**Search for the biaxial strain in the (0001) plane that sets the mean nearest-neighbour distance of ZrNb3C4 (R-3m)**

We determine, with CHGNet 0.3.0 calculations in the chgnet package, the biaxial strain in the (0001) plane that brings the mean nearest-neighbour distance of ZrNb3C4 (R-3m) to 2.2736 Å within 0.0010 Å. The available settings are limited to -1, 0, +1 and +2 %.

We start at +2 %, which gives 2.2815 Å. It is known that stretching a crystal usually moves its atoms apart. With the value so far too high, the search moves to 0 %, which yields 2.2647 Å.

The last two runs, joined by a straight line, point to about +1.1 %. At +1 %, the nearest available setting, the result is 2.2740 Å. At +1 %, with 2.2740 Å, the result lies within the tolerance, and the search ends after three runs.